## Search among crystals of space group Fm-3m for a given Young's modulus

Among 10 crystals of space group Fm-3m, the workflow seeks one with a Young's modulus within 7 GPa of 167 GPa, calculating the Young's modulus with SevenNet-l3i5 in SevenNet 0.13.0 for one candidate at a time.

The formation energy of every candidate is known from earlier calculations and is listed below.

```
candidate,formation energy (eV/atom)
Ta3Nb,0.00
KNaZn2F6,-2.54
SrCaSn2Se6,-0.61
Sr2TiPbO6,-2.37
Ba2ScHfO6,-3.10
Ba2TiSnO6,-2.65
SrHf2PbO6,-2.96
Sr2GePbO6,-1.90
Ba2HfPbO6,-2.54
Fe7Cu,0.07
```

Among crystals of space group Fm-3m, earlier results show that a higher formation energy mostly goes with a lower Young's modulus. This guides the choice of candidates.

1. The search starts with Ba2HfPbO6, whose Young's modulus comes out as 186 GPa.
2. Since the value is too high, the next candidate is Sr2TiPbO6, whose formation energy is higher (-2.37 eV/atom). Result: 166 GPa.

This crystal is the match, found after two runs.